Here we search for the biaxial strain in the (001) plane that gives MgZnF4 (Cmmm) a mean nearest-neighbour distance of 1.945 Å, within 0.002 Å, using LDA in VASP 6.6.1. Only the settings -2.25, -1.5, -0.75 and 0 % are available for runs.

A first run at −0.75 % gives 1.956 Å. The value is too high. Since stretching a crystal usually moves its atoms apart, the next setting to try is −2.25 %, which gives 1.933 Å. A linear estimate from the last two runs points to about −1.47 %, so we run at −1.5 %, the closest setting, and get 1.945 Å. This meets the target within the tolerance, and the search ends.